**Finding the strain along [001] under uniaxial stress that gives CoNi3Si2Ge2 (P4mm) a chosen mean nearest-neighbour distance**

For CoNi3Si2Ge2 (P4mm) we are looking for the strain along [001] under uniaxial stress that gives a mean nearest-neighbour distance of 2.315 Å, with a tolerance of 0.003 Å. The calculations use PBEsol in GPAW. Keep in mind that runs are possible only at -1.6, -0.8, 0, +0.8 and +1.6 %, and at no other setting.

First we try +0.8 %. The result is 2.367 Å. Here the physics tells us where to go: stretching a crystal usually moves its atoms apart. Our value is too high, so we step to 0 % and get 2.354 Å.

If we draw a straight line through the last two points, it hits the target near -2.40 %. So we run at -1.6 %, the closest available setting, and get 2.316 Å. That meets the target: at -1.6 % the value is 2.316 Å, close enough to 2.315 Å. It took three runs in total.